For In2Ge2O7 (C2/m), the strain along [001] under uniaxial stress was sought at which the uniaxial stress equalled -1.50 GPa to within 0.30 GPa. All runs used PBEsol in the unnamed code. Runs were restricted to -2.4, -1.2, +1.2 and +2.4 %.

The first run, at +2.4 %, gave 3.25 GPa. Because more stretching needs more tensile stress, and because the value so far was too high, the search continued with +1.2 %. This run gave 1.61 GPa. A straight line through the last two runs reached the target at about -1.1 %. The nearest available setting was -1.2 %, which gave -1.58 GPa. The result met the target of -1.50 GPa within the tolerance, so no further runs were made.